# The formation energy across crystals of three elements: finding a match to a target

Which of 11 crystals of three elements has a formation energy of -2.1802 eV/atom, to within 0.0900 eV/atom? We calculate the formation energy with PBE in CP2K 2026.2, one candidate at a time. Earlier calculations give the following values of mean nearest-neighbour distance for the candidates.

```
candidate	mean nearest-neighbour distance (Å)
Mg2SeS (P4/mmm)	2.705
CdSnO3 (Pnma)	2.148
Hf5CN4 (R-3m)	2.263
MoTe2S9 (Cmmm)	2.358
In3Sb2As (I-4m2)	2.800
CrMo3N2 (C2/m)	2.043
Al2NiW (Heusler)	2.624
YAlO3 (R-3)	1.985
Zr5SiN8 (R-3m)	2.062
BaNi2As2 (I4/mmm)	2.598
NbMoO4 (Pmn2_1)	2.000
```

For crystals of three elements, previous results suggest that the formation energy is mostly higher where the mean nearest-neighbour distance is larger. The choice is guided by this. The first candidate is CrMo3N2, with a formation energy of -0.2807 eV/atom. That is too high, so next we take a crystal with a smaller mean nearest-neighbour distance: YAlO3, whose mean nearest-neighbour distance is 1.985 Å. It gives -3.1476 eV/atom. From a straight line through the last two results, the target should lie at a mean nearest-neighbour distance of about 2.005 Å. Among the remaining crystals, NbMoO4 is closest with 2.000 Å. Its result is -2.1302 eV/atom. This is the crystal we were looking for, and the search ends here.